For NaS (P-62m), the share of Na replaced by Li is sought at which the mean nearest-neighbour distance comes to 2.4720 Å, within 0.0080 Å. Each run is a calculation with PET-OMat-S in UPET. The set of settings at which calculations were possible is limited to 0, 33.3, 66.7, 83.3 and 100 %.

The first calculation, at 66.7 %, gives 2.3927 Å.
The value lies below the target. To establish the direction in which to proceed, a second run is made at 100 %, with the result 2.3628 Å.
The previous step went in the wrong direction. The next run is therefore placed on the opposite side, at 33.3 %, and yields 2.4702 Å.
This lies within the tolerance around the target of 2.4720 Å, and the search ends after three runs.